**Which of the crystals that contain oxygen meets a set volume per atom**

Among 12 crystals that contain oxygen, we look for a volume per atom of 15.07 Å³ within 0.30 Å³. Candidates are run one after another with PBEsol in VASP. The candidates and their known mean atomic masses are as follows.

| candidate | mean atomic mass (u) |
|---|---|
| CO2 (Fddd) | 14.67 |
| LaScO3 (R3c) | 46.37 |
| LaYO3 (Pnma) | 55.16 |
| HfZnSi2O7 (C2) | 37.46 |
| SnSb2O6 (R3) | 50.91 |
| Sr2Ti2Sb2OF2 (I4/mmm) | 63.17 |
| Y2CuO4 (I4/mmm) | 43.62 |
| Li2Si2O5 (Ccc2) | 16.67 |
| TlTcO4 (I4_1/a) | 60.90 |
| Li6AsPO8 (P23) | 17.22 |
| NbCrO4 (I-4m2) | 34.82 |
| Sr2MnFeO6 (P4/mmm) | 38.20 |

Guiding the search is a trend seen earlier in crystals that contain oxygen, whose members with a higher mean atomic mass mostly show a larger volume per atom.

Starting from Sr2MnFeO6, the calculated volume per atom is 10.93 Å³.

Below target, so we choose a higher mean atomic mass. TlTcO4 (60.90 u) gives 17.45 Å³.

A linear estimate based on the last two results gives a mean atomic mass of about 52.61 u. Of the remaining crystals, SnSb2O6 is closest at 50.91 u, and its result is 15.05 Å³.

This crystal is the one sought, so the search ends after three runs.